Which of 13 crystals that contain aluminium has a longitudinal speed of sound of 7.066 km/s, within 0.200 km/s? We calculate the longitudinal speed of sound for one candidate at a time, with PET-MAD-S 1.6 in UPET. We already know the mean atomic mass for each candidate:

```
candidate      structure  mean atomic mass (u)
AlGa5As3P3            Cm                    58
InAlN2              P3m1                    42
Sc2AlGaN4           Imm2                    30
Al3In3Sb2AsP3       Aem2                    70
Al4Sb3As             R3m                    69
Al5Ga3Sb4As4          Pm                    71
Al3As2P            I-4m2                    44
Y2AlN3             P-3m1                    41
YScAl4N6              Pm                    27
Al3SbAs2            P3m1                    59
ScAlBiN3            P3m1                    54
Sc4AlN5             R-3m                    28
Al3Pd4Sn              R3                    78
```

For crystals that contain aluminium, earlier results link the two properties: when the mean atomic mass is higher, the longitudinal speed of sound is mostly lower. We choose candidates with this in mind.

Al3SbAs2 goes first. It gives 5.238 km/s. We need a higher value, so we move to a lower mean atomic mass. Y2AlN3 has 41 u and gives 7.321 km/s. This is too high. So we pick a crystal with a higher mean atomic mass: Al3As2P, with 44 u. It gives 6.231 km/s. The value falls short. We choose InAlN2, whose mean atomic mass of 42 u is lower. The calculation yields 7.182 km/s. So this crystal is the one we want. The search ends.